## Search over biaxial strain in the (0001) plane for a set density in Sn4Se3S5 (P3m1)

We want the biaxial strain in the (0001) plane that brings the density of Sn4Se3S5 (P3m1) to 5.592 g/cm³, give or take 0.010 g/cm³. Calculations with LDA, run in CP2K, are used to find it. Worth bearing in mind that runs are limited to -4.5, -3, -1.5 and 0 %.

We begin at 0 %, which gives 5.303 g/cm³. -1.5 % was chosen next because stretching a crystal usually lowers its density and the last value was too low. It comes out at 5.387 g/cm³.

On a straight line through the last two results, the target would lie at about -5.2 %. The nearest setting to hand is -4.5 %. It gives 5.595 g/cm³. This meets the target of 5.592 g/cm³ to within the tolerance, and the search ends.